Finding a target maximum zone-centre phonon frequency without LO shift for ScP (rock salt) by varying the pressure

We want to find the pressure at which ScP (rock salt) has a maximum zone-centre phonon frequency without LO shift of 316.09 cm⁻¹, allowing 6.00 cm⁻¹ either way. Each run is a calculation with MACE-MPA-0 in MACE 0.3.16. Runs are available at 0, 4, 8, 12 and 16 GPa and at no other settings.

The first run, at 0 GPa, gives 300.97 cm⁻¹. The value from the first run, made at the end of the range, is too low. The remaining settings all lie on one side, so 8 GPa comes next. It yields 354.16 cm⁻¹. A linear estimate from the last two runs points to about 2.3 GPa. The nearest setting available is 4 GPa, and there the result is 329.26 cm⁻¹. The search ends without a match. The settings 0 GPa and 4 GPa sit next to each other, and the target of 316.09 cm⁻¹ falls between their results, yet both miss the tolerance. Of the two, 4 GPa comes closest with 329.26 cm⁻¹. If we draw a straight line between the two results, it meets the target at roughly 2.1 GPa.